We search 10 crystals of space group P4/mbm for a formation energy of −2.7948 eV/atom, allowing a deviation of 0.0800 eV/atom. The calculations, one candidate at a time, use PBEsol in Quantum ESPRESSO 7.5.

To guide the choice, the table below lists the mean atomic mass of each candidate, which is already known.

| candidate | mean atomic mass (u) |
|---|---|
| BaSe3 | 93.6 |
| Sr2TiSnO6 | 43.8 |
| NaTaO3 | 50.4 |
| NaScI2N2 | 58.3 |
| Hf3Ge2 | 136.1 |
| Y3Au2 | 132.1 |
| Sr2NbRuO6 | 46.5 |
| Ti3Si2 | 40.0 |
| Zr2WSi2 | 84.5 |
| OsRe2B2 | 116.9 |

We can guide the search with a trend seen in earlier results for crystals of space group P4/mbm: where the mean atomic mass is higher, the formation energy is mostly higher as well.

1. We begin the search with Hf3Ge2, obtaining a formation energy of −0.7753 eV/atom.
2. Because the value is above the target, we look for a lower mean atomic mass and take NaScI2N2 (58.3 u). Its result is −0.9304 eV/atom.
3. The result lies above the target. Following the rule of thumb, we pick a crystal whose mean atomic mass is lower, namely Sr2TiSnO6 (43.8 u), and obtain −2.7976 eV/atom.

This crystal is therefore the one we were looking for, and the search ends here.